Search over biaxial strain in the (001) plane for a prescribed volume per atom of HfO2 (P4_2/nmc)

At which biaxial strain in the (001) plane does the volume per atom of HfO2 (P4_2/nmc) come to 11.39 Å³ within 0.03 Å³? This was determined from a series of CHGNet 0.3.0 calculations performed with the chgnet package. Runs are available at -2, -1, 0, +1 and +2 % and at no other settings.

The initial setting of +2 % results in 11.64 Å³. Because stretching a crystal usually gives it more volume, a result that is too high points towards 0 %. The calculation at that setting gives 11.34 Å³.

The results at 0 % and +2 % enclose the target. A run at the intermediate setting +1 % gives 11.47 Å³. Although the target of 11.39 Å³ is bracketed by the results for the adjacent settings 0 % and +1 %, both lie outside the tolerance. Of the two, 0 % gives the closer value, 11.34 Å³. Linear interpolation suggests that the target would be reached at roughly +0.4 %.